# Target volume per atom of ZrMo2O8 (C2/c): scan in biaxial strain in the (010) plane

At which biaxial strain in the (010) plane does ZrMo2O8 (C2/c) reach a volume per atom of 13.648 Å³, within 0.020 Å³? This is determined by calculations with PET-OMat-S in UPET 0.3.1. The permitted settings are -3, -1.5, 0, +1.5 and +3 %. No other values can be requested.

The search starts at 0 %, which gives 13.549 Å³.

Value so far: too low. Physically, stretching a crystal usually gives it more volume. The search therefore moves to +1.5 %, with the result 13.661 Å³.

The result matches 13.648 Å³ within the tolerance. The search ends after two runs.

Interpolation between runs places exactly 13.648 Å³ at about +1.33 %.